This search looks for the biaxial strain in the (0001) plane at which the minimum direct gap of GaInO3 (R32) equals 3.127 eV within 0.006 eV. Each run is an HSE06@PBE calculation in GPAW 26.7.0. The crystal structures used here had been relaxed beforehand with PBE. The workflow only runs at a fixed set of settings, so I can choose among -2.25, -1.5, -0.75 and 0 % and no other values.

My first run is at 0 % and gives 3.040 eV.
Because the first run, at the end of the range, gave a value that was too low, I could only move in one direction. I chose -1.5 % and obtained 3.128 eV.
With that, the target is met and no further runs are needed.
If I interpolate between the runs, exactly 3.127 eV corresponds to roughly -1.483 %.